**PdWGe (P-62m): finding the right share of Ge replaced by Si for a target volume per atom**

Goal for PdWGe (P-62m): find the share of Ge replaced by Si at which its volume per atom reaches 15.5 Å³, within 0.1 Å³. We calculate this with PET-OMat-S in UPET. The available settings are limited to 0, 33.3, 66.7 and 100 %, and the answer must be sought among these.

Run 1 at 100 % gives 14.5 Å³.

First run was at the edge of the available settings, and the value fell short. That leaves only settings on one side to try. Running 33.3 % next: 15.2 Å³.

The linear estimate says about 5 %. We ran the nearest available setting, 0 %, and got 15.5 Å³.

That is within the tolerance, so the search stops here after three runs.